For Cd4HgTe5 (I-4), which thickness of a film with (100) faces gives a band gap of 0.959 eV, within 0.050 eV? We answer this with calculations in the unnamed code, using PBEsol. Calculations can be run only at the following settings: 5.1, 10.3, 15.4 and 20.5 Å.

The search starts at 20.5 Å. The result there is 0.631 eV.

With the first run already at an end of the range and its value too low, there was just one direction left to go. Moving that way to 10.3 Å gave 0.989 eV.

The result falls within the tolerance, so no further runs are needed. In all, two runs were made.